Goal: find, among 10 crystals that contain magnesium, a crystal whose band gap is within 0.1 eV of 3.4 eV. The band gap of each candidate is calculated separately with GAM in VASP 6.6.1. Values of volume per atom from earlier calculations are available for all candidates and are shown in the following table.

| candidate | structure | volume per atom (Å³) |
|---|---|---|
| Mg4Se3S | P-43m | 26.3 |
| Ca2Mg4TeS5 | C2/m | 21.6 |
| MgPbP2 | I-42d | 26.9 |
| SrMg2O3 | Immm | 12.7 |
| MgO2 | Pa-3 | 9.8 |
| Mg6Se5S | C2/m | 20.9 |
| CaMg2S3 | P-3m1 | 19.7 |
| Mg3AsN | Pm-3m | 15.6 |
| BaMg2O3 | Immm | 13.8 |
| Mg3PN | Pm-3m | 14.6 |

For crystals that contain magnesium, earlier results indicate that the band gap is mostly smaller where the volume per atom is larger. The choice of candidates follows this trend. Candidate 1, Mg3AsN, yields 0.4 eV. Below target, so the search moves to MgO2, with a smaller volume per atom (9.8 Å³), and obtains 4.2 eV. From a straight line through the last two points, the target lies at a volume per atom of about 11.0 Å³, so SrMg2O3, the nearest remaining candidate at 12.7 Å³, is next and gives 3.3 eV. This crystal meets the target of 3.4 eV, and the search stops here.